## Selecting from crystals that contain oxygen by effective electron mass

Among 12 crystals that contain oxygen, we look for an effective electron mass of 0.540 mₑ, allowing 0.030 mₑ. Candidates are calculated one after another with LDA in VASP.

From earlier calculations, the candidates have the following values of band gap.

| candidate | band gap (eV) |
|---|---|
| ZnGa2SiO6 (I4/m) | 1.038 |
| SiGePb2O8 (Pm) | 0.333 |
| LuSc2BiO6 (P4/mmm) | 1.287 |
| Ba3NbGa3Si2O14 (P321) | 3.624 |
| Si2CO6 (C2) | 6.267 |
| Cs2RbTaO8 (I-42m) | 3.402 |
| Ba2ZrPbO6 (Fm-3m) | 2.596 |
| ZrGe2O6 (C222) | 4.115 |
| Al3GaO6 (R3) | 5.083 |
| ZrTiGe2O6 (P4/mmm) | 1.121 |
| CsCaHfNbO6 (F-43m) | 2.426 |
| Al2GaInO6 (R3) | 3.264 |

Since earlier results for crystals that contain oxygen mostly pair a larger band gap with a larger effective electron mass, we choose candidates accordingly.

1. LuSc2BiO6 comes first, and its effective electron mass is 0.293 mₑ.
2. Since the value falls short, we try Ba2ZrPbO6, whose band gap is larger at 2.596 eV. It gives 0.379 mₑ.
3. The last two results point, on a straight line, to a band gap of about 5.047 eV. The nearest remaining crystal is Al3GaO6, with 5.083 eV, giving 0.403 mₑ.
4. The result is below the target. Next is Si2CO6, with a larger band gap of 6.267 eV, giving 0.544 mₑ.

Si2CO6 yields 0.544 mₑ, close enough to 0.540 mₑ. In all, four runs were needed.